Selecting from films with (10-10) faces by electron affinity

Among 10 films with (10-10) faces, we seek one with an electron affinity of 3.53 eV ± 0.05 eV, computing candidates in turn with LDA using SIESTA.

Previously calculated mean nearest-neighbour distances of the candidates are given below.

| candidate | crystal structure | film | mean nearest-neighbour distance (Å) |
|---|---|---|---|
| K2BrCl(10-10) | R-3m | 7.6 Å | 2.94 |
| ZnSe(10-10) | – | 10 Å, Se at the surface | 2.41 |
| InP(10-10) | wurtzite | 3.6 Å | 2.49 |
| CaMgS2(10-10) | R-3m | 6.7 Å | 2.49 |
| Zn3TeSe2(10-10) | – | 10 Å, Te at the surface | 2.46 |
| AlP(10-10) | wurtzite | 16.7 Å | 2.33 |
| ZnO(10-10) | wurtzite | 11.2 Å | 1.91 |
| Al2S3(10-10) | R-3c | 3.5 Å | 2.28 |
| Na2LiBi(10-10) | – | 9 Å, Li at the surface | 2.85 |
| MgZnSe2(10-10) | P6_3mc | 7.2 Å | 2.43 |

The choice is guided by earlier results for films with (10-10) faces: those with a larger mean nearest-neighbour distance mostly have a smaller electron affinity.

For Na2LiBi(10-10), the first candidate, the electron affinity is 3.13 eV.

The value is too low. InP(10-10), with a smaller mean nearest-neighbour distance (2.49 Å), gives 3.53 eV.

This is the crystal sought, found after two runs.